**Selecting among crystals that contain palladium by linear thermal expansion coefficient at 300 K**

The task is to find which of 10 crystals that contain palladium has a linear thermal expansion coefficient at 300 K of 17.09 ×10⁻⁶/K, within 0.30 ×10⁻⁶/K. The linear thermal expansion coefficient at 300 K is computed with LDA in VASP 6.6.1, one candidate at a time. For each candidate we already have the bulk modulus from previous calculations, as listed here:

```
candidate,structure,bulk modulus (GPa)
CaPd,CsCl type,71
BePd,CsCl type,207
AuPd,P4/mmm,212
LiPd2Ge,Heusler,156
Li2AlPd,F-43m,81
Li2PdSb,F-43m,83
LiPd2Sn,Heusler,139
Be5Pd,F-43m,163
MgPd,CsCl type,117
Pd3Pb,Cu3Au type,178
```

Among crystals that contain palladium, a higher bulk modulus has mostly gone with a smaller linear thermal expansion coefficient at 300 K in earlier results, and this guides which candidate to try next.

The calculation for AuPd, our first candidate, returns 10.47 ×10⁻⁶/K.

Too low. We move to a crystal with a lower bulk modulus, namely Li2PdSb (83 GPa), which gives 17.15 ×10⁻⁶/K.

This crystal falls within the tolerance of the target, so the search ends with it.